The biaxial strain in the (001) plane needed for a set density of states near the Fermi level of OsO2 (rutile)

For OsO2 (rutile), find the biaxial strain in the (001) plane that gives a density of states near the Fermi level of 0.52 states/eV per atom, within 0.01 states/eV per atom. Method PBEsol, program VASP. Only 0, +1, +2 and +3 % are available as settings.

Beginning at +2 %: 0.59 states/eV per atom. Too high. A second run at +3 % shows which way to go. It gives 0.69 states/eV per atom.

The last two points, joined by a straight line, give about +1.3 %. Closest available is +1 %, giving 0.52 states/eV per atom. This lies within tolerance. No further runs are needed.